The task is to find the biaxial strain in the (010) plane that brings the in-plane stress of Y2TaNbO8 (C2) to 4.4 GPa within 0.9 GPa. To this end, calculations were performed with PBEsol in VASP 6.6.1. The runs are restricted to -2.4, -1.2, +1.2 and +2.4 %, and no other settings are available.

The initial run was made at −1.2 % and produced −4.5 GPa. Because more stretching needs more tensile stress, a value that is too low indicates which side of the range to pursue. The run at +2.4 % was chosen on that basis and yields 7.8 GPa. A linear estimate from the last two results places the target at about +1.4 %. The run was made at +1.2 %, the closest setting available, and yielded 4.1 GPa. The result is within the tolerance, so no further runs are required.